### Finding the pressure at which Ti2HgN2 (P4mm) reaches a wanted volume per atom

For Ti2HgN2 (P4mm), we ask which pressure gives a volume per atom of 15.6 Å³, with a tolerance of 0.1 Å³, and answer it with AM05 runs in SIESTA. Runs can be performed at 0, 5, 10 and 15 GPa, but not at any intermediate setting.

A first run at 10 GPa gives 14.4 Å³. Given that pressure lowers the volume per atom, we step from a result that is too low to 0 GPa. There we find 15.6 Å³. This is within the tolerance, so the search ends here after two runs.